The biaxial strain in the (001) plane at which the band gap of Si3GeSn2N8 (Pm) reaches 3.934 eV, within 0.007 eV, is sought by calculations with PBE0@PBE in GPAW. Relaxation of the structures had been carried out beforehand with PBEsol. Calculations are available for -3, -2, -1 and 0 % only.

Starting at 0 %, a value of 4.015 eV is obtained. A value that is too high was obtained in the first run, which used the extreme setting. Only one side is therefore left, and −1 % is run next, giving 3.985 eV. A linear estimate from the last two runs places the target at about −2.7 %, so the nearest available setting, −3 %, is used. It gives 3.874 eV. A straight line through the last two runs reaches the target at about −1.9 %. The nearest available setting, −2 %, gives 3.936 eV. With this, the tolerance is satisfied. In total, four runs were made.